Matching a wanted surface energy within films with (11-20) faces

This section looks for a surface energy of 0.92 J/m², within 0.06 J/m², among 14 films with (11-20) faces. We compute the surface energy of each candidate separately, with PBEsol in VASP 6.6.1.

The mean nearest-neighbour distance of each candidate is known from earlier calculations. The values are listed below.

```
candidate          crystal structure   film  mean nearest-neighbour distance (Å)
Zn4CdSe5(11-20)                  R3m  8.1 Å                                2.418
RuMo(11-20)                  WC type  9.6 Å                                2.583
AlP(11-20)                  wurtzite  7.7 Å                                2.325
Cd5Te2SeS2(11-20)                R3m  6.5 Å                                2.563
Mg2AsCl(11-20)                   R3m  8.7 Å                                2.474
Nb2CN(11-20)                    P3m1  6.5 Å                                1.980
CdSe(11-20)                 wurtzite  6.5 Å                                2.589
Al2PN(11-20)                    R-3m  7.8 Å                                2.085
ScGaN2(11-20)                   P3m1  5.0 Å                                1.929
CdTe(11-20)                 wurtzite  6.9 Å                                2.765
MgZrSb2(11-20)                  R-3m  4.0 Å                                2.810
MgScGaO4(11-20)                  R3m  4.9 Å                                1.930
Y2ScAlO6(11-20)                P-6m2  3.5 Å                                1.946
LiCrPBr(11-20)                  P3m1  7.0 Å                                2.343
```

The choice follows a trend seen in earlier results for films with (11-20) faces. Those with a larger mean nearest-neighbour distance mostly have a lower surface energy. We start with LiCrPBr(11-20). The calculated surface energy is 0.65 J/m². This lies below the target. We therefore try AlP(11-20), whose mean nearest-neighbour distance is smaller, at 2.325 Å. Its result is 0.89 J/m². This crystal meets the target of 0.92 J/m². No more candidates need testing.